At what pressure does the density of Pb3SeS2 (Immm) come to 8.466 g/cm³, within 0.050 g/cm³? To answer this, we ran calculations with PBEsol in VASP at a sequence of settings. Only the settings 0, 2, 4, 6 and 8 GPa were available for runs, and no values between them have been computed.

Our starting point was 0 GPa, where the calculation gave 7.952 g/cm³.

Since pressure raises the density, and the value found so far was too low, the search shifted to 4 GPa, where the result was 8.469 g/cm³.

The result matches the target of 8.466 g/cm³ within the tolerance, and with two runs made the search was finished.

Interpolating between the runs, we estimate that exactly 8.466 g/cm³ would be reached at about 3.98 GPa.